### Search over pressure for a target change in volume per atom of W2Mo2Se5S3 (P3m1)

The question addressed was at what pressure the change in volume per atom of W2Mo2Se5S3 (P3m1) would be −2.57 %, with a tolerance of 0.30 %. It was answered by a series of PET-OMAD-S+D3(BJ) calculations in UPET 0.3.1. The calculations were restricted to 2, 4, 6 and 8 GPa, and no other settings were available.

The initial setting was 6 GPa, for which −6.38 % was obtained. This was lower than the target. A single result did not show in which direction to move, so the calculation was repeated at 8 GPa, which gave −8.03 %.

A linear estimate put the target at approximately 1.4 GPa. The closest setting that could be used was 2 GPa, where the result was −2.55 %. As this was within the tolerance, the search stopped at that point.